For Al2GaP2N (P3m1), the volume per atom should reach 17.10 Å³, within 0.04 Å³. The task is to find the pressure at which this happens. Each run is a PBE calculation in VASP 6.6.1. The calculations can only be done at 0, 1.5, 3 and 4.5 GPa.

I started at 0 GPa. This gives 17.65 Å³.

So far the result is too high. Since pressure lowers the volume per atom, the next setting should be 1.5 GPa. The run with 1.5 GPa gives 17.37 Å³.

A linear estimate from the last two runs puts the target near 2.9 GPa. The closest setting I can use is 3 GPa. The result there is 17.11 Å³.

The result matches 17.10 Å³ within the tolerance. So the search stops after three runs.